Goal: an ionisation energy of 5.641 eV for SnO (Pnma), within 0.020 eV, by adjusting the number of layers. Calculations: LDA, VASP. I used structures that had already been relaxed with rVV10. Runs are possible at 1, 2, 3 and 4 layers and at no other settings.

I began with 3 layers and got 5.235 eV. The value is below the target. To see which direction raises it, I ran 2 layers next and got 5.402 eV. Not far enough yet, so the next run is further along at 1 layer, which gives 5.644 eV. The target of 5.641 eV is met within the tolerance, and the search stops.

All runs mentioned so far, in the order I made them:

```
layers,ionisation energy (eV)
3,5.235
2,5.402
1,5.644
```